The electron affinity of single layers that contain sulfur: locating a crystal with a wanted value

The question is which of 10 single layers that contain sulfur has an electron affinity of 5.2 eV, within 0.1 eV. It is answered by calculating the electron affinity of the candidates one by one, with PBEsol in GPAW 26.7.0. Before these calculations, the crystal structures had been relaxed with PBE. The table below gives the band gap for each candidate, as obtained in earlier calculations.

| candidate | band gap (eV) |
|---|---|
| GeS | 1.663 |
| Al2SeS2 | 0.490 |
| Al3Se2S | 1.913 |
| Hf2SeS3 | 0.853 |
| In3Se2S | 1.407 |
| HfSnS4 | 0.267 |
| Zr2Hf2Se3S5 | 0.714 |
| Ge4Te3S | 0.907 |
| Zr2SeS3 | 0.666 |
| Ga3Se2S | 1.912 |

For single layers that contain sulfur, the band gap and the electron affinity have mostly moved in opposite directions in earlier results: a larger band gap went with a smaller electron affinity. The next candidate is chosen on this basis.

1. To begin with, the electron affinity of HfSnS4 is calculated. It is 6.3 eV.
2. The value is too high. The next candidate is therefore Hf2SeS3, whose band gap of 0.853 eV is larger, and 5.3 eV is found for it.

A value of 5.3 eV is found for Hf2SeS3, which is close enough to 5.2 eV. The search ends here, after two runs.